This search sought the pressure giving Ge7TeSe6 (C2/m) a volume per atom of 22.3 Å³, within 0.1 Å³. All runs used r2SCAN with VASP 6.6.1. Runs were possible only at 0, 1.5, 3 and 4.5 GPa.

The search started at 0 GPa, which gave 22.8 Å³. The value so far was too high. Since pressure lowers the volume per atom, the next run used 3 GPa, which gave 21.8 Å³. A linear estimate from the last two runs put the target near 1.5 GPa. The run at 1.5 GPa, the closest setting available, gave 22.3 Å³. This was within the tolerance, and the search for 22.3 Å³ ended after three runs.